Calculations with PBE+D3(BJ) in the unnamed plane-wave code were performed for one candidate at a time, in order to identify among 12 crystals that contain niobium one whose mean nearest-neighbour distance is 2.5534 Å, within 0.0200 Å.

Each candidate's mean atomic mass, known beforehand, is shown below.

```
candidate   structure  mean atomic mass (u)
NbS2         P6_3/mmc                 52.34
Nb2Br3Cl5          P1                 60.28
Nb3WSe2S6        P3m1                 67.74
Nb2W2Se7S        P3m1                 94.86
Nb2SeO3          P3m1                 52.13
Ba2LaNbO6        C2/m                 60.25
NbWTe2S2           Pm                 99.34
Li2Nb4O11        C2/m                 33.03
KNbO3            P4mm                 36.00
NbPS4             I-4                 42.02
TaNbWSe2S4         Cm                 82.65
NbWSe4             Cm                 98.77
```

For crystals that contain niobium, earlier results indicate that the mean nearest-neighbour distance is mostly larger where the mean atomic mass is higher. This was taken into account when the candidates were chosen. The search was begun with NbS2, for which 2.4665 Å was obtained. Too low a result led to the choice of a crystal with a higher mean atomic mass, namely Ba2LaNbO6 (60.25 u), which yielded 2.1799 Å. Against the rule of thumb, Ba2LaNbO6 led away from the target. The mean atomic mass is thus not the sole factor, and further candidates were considered. A crystal with a higher mean atomic mass was needed after this low value, and NbWSe4, at 98.77 u, was calculated, giving 2.5451 Å. This crystal is thus the one that was looked for, and no further candidates were calculated.